# Finding the share of Ba replaced by La that gives BaS (rock salt) a set maximum gap near the Fermi level

The task is to set the share of Ba replaced by La so that the maximum gap near the Fermi level of BaS (rock salt) is 1.617 eV, give or take 0.100 eV. We use PBEsol calculations in SIESTA 5.4.2. The structures used here come from an earlier relaxation with r2SCAN. Only the following settings are possible for the runs: 0, 6.25, 12.5 and 25 %.

We begin with a run at 12.5 %. It gives 1.874 eV. The result is too high. One run is not enough to show the direction. So we also run at 0 %, which gives 2.265 eV. The last two runs give a linear estimate of about 20.7 %. The nearest available setting is 25 %. It gives 1.396 eV. The search ends without a match. The target is 1.617 eV. The results for 12.5 % and 25 % lie on either side of it, but neither is close enough. The best is 25 %, which gave 1.396 eV. Linear interpolation puts the target at about 19.2 %.